## Solution: the share of K replaced by Li needed for a given density of KI (rock salt)

Problem: find the share of K replaced by Li for which the density of KI (rock salt) is 3.21 g/cm³, within 0.04 g/cm³. Method: calculations with PBE+D3(BJ), carried out in CP2K 2026.2. We are restricted to runs at 0, 25, 50, 75 and 100 %.

At 100 %, the first calculation gives 4.35 g/cm³. Next comes 75 %, which gives 3.78 g/cm³. It is chosen because the first run, made at the extreme setting, gave a value that was too high, so only settings on the opposite side are left to try. A linear estimate based on the last two runs gives about 50 %. Running at the nearest setting, 50 %, yields 3.49 g/cm³. The linear estimate from the last two runs is about 26 %. The closest setting we can use is 25 %, and there the result is 3.31 g/cm³. A straight line through the last two runs reaches the target at about 11 %. The nearest available setting is 0 %, which gives 3.20 g/cm³. Since this value lies within the tolerance, no further run is needed.